To locate the biaxial strain in the (001) plane giving a strain normal to the plane of 0.920 % (within 0.090 %) for Ga2O3 (C2/m), a series of GFN1-xTB calculations was run in tblite. The grid of settings comprised -1.6, -0.8, +0.8 and +1.6 % only.

The first run, at -0.8 %, gave 0.423 %. The run so far had given a value that was too low. The next setting, -1.6 %, was taken on the side indicated because a crystal that is stretched in a plane usually gets thinner across it. It yielded 0.941 %. With this result inside the tolerance, the search ended. An interpolation of the results indicated that exactly 0.920 % would be obtained at roughly -1.568 %.